**Finding the biaxial strain in the (0001) plane at which MoSe2 (P6_3/mmc) reaches the wanted mean nearest-neighbour distance**

The task was to find, by calculation with LDA in Quantum ESPRESSO, the biaxial strain in the (0001) plane at which MoSe2 (P6_3/mmc) has a mean nearest-neighbour distance of 2.492 Å within 0.001 Å. Keep in mind that we can run it at -2, -1, 0, +1 and +2 %, and at no other setting.

The first run, at 0 %, gave 2.503 Å. The value so far is too high. Since stretching a crystal usually moves its atoms apart, the next setting belongs on the side that corrects this, so I tried −1 %, which gives 2.497 Å. A straight line through the last two runs reaches the target at about −1.8 %. The nearest setting available is −2 %, which gave 2.492 Å. That meets the target within the tolerance, so there was no need to go further. In all, the search used three runs.